Finding a crystal with a chosen work function among films that contain indium

The question in this section is which of 12 films that contain indium has a work function of 4.40 eV, to within 0.06 eV. The work function was calculated one candidate at a time with r2SCAN in VASP 6.6.1. The following table shows the mean nearest-neighbour distance of each candidate, which was obtained in earlier calculations.

| candidate | crystal structure | film | mean nearest-neighbour distance (Å) |
|---|---|---|---|
| YIn3(111) | Cu3Au type | 5.3 Å | 3.04 |
| InNi(110) | CsCl type | 6.6 Å | 2.64 |
| V2In(110) | I4/mmm | 8.9 Å | 2.50 |
| In3Ru(001) | P4_2/mnm | 7.2 Å | 2.68 |
| InPd2(100) | Pnma | 5.6 Å | 2.71 |
| MgGaIn2(110) | I-4m2 | 4.4 Å | 3.00 |
| In2Au(110) | antifluorite | 9.2 Å | 2.84 |
| Al2In(11-20) | CdI2 type | 6.0 Å | 2.83 |
| AlInAs2(10-10) | P-3m1 | 13.3 Å | 2.61 |
| In3AsP2(100) | I4/mmm | 7.8 Å | 2.65 |
| Al2GaInTe3Se(010) | Immm | 14.6 Å | 2.83 |
| LaInPt(10-10) | P-62m | 19.8 Å | 2.92 |

Previous results indicate that, for films that contain indium, those with a larger mean nearest-neighbour distance tend to have a smaller work function. I used this to select the candidates.

First, V2In(110) was calculated, and the result is 4.55 eV.

As this is too high, a crystal with a larger mean nearest-neighbour distance was needed, and AlInAs2(10-10), at 2.61 Å, gives 5.25 eV.

For AlInAs2(10-10) the value went the wrong way, which shows that the mean nearest-neighbour distance does not decide everything. The search carries on from here. Since the result is too high, I moved to In2Au(110), whose mean nearest-neighbour distance is larger at 2.84 Å, and this gives 4.30 eV.

The value is below the target, so the next candidate has a smaller mean nearest-neighbour distance. This is Al2In(11-20) (2.83 Å), which gives 4.20 eV.

Contrary to the rule of thumb, Al2In(11-20) is further from the target, so other factors besides the mean nearest-neighbour distance must play a part. The search continues. Since the result is too low, I moved to InPd2(100), whose mean nearest-neighbour distance is smaller at 2.71 Å, and this gives 4.39 eV.

The result is within the tolerance of the target, which means this is the crystal being looked for. The search took five runs.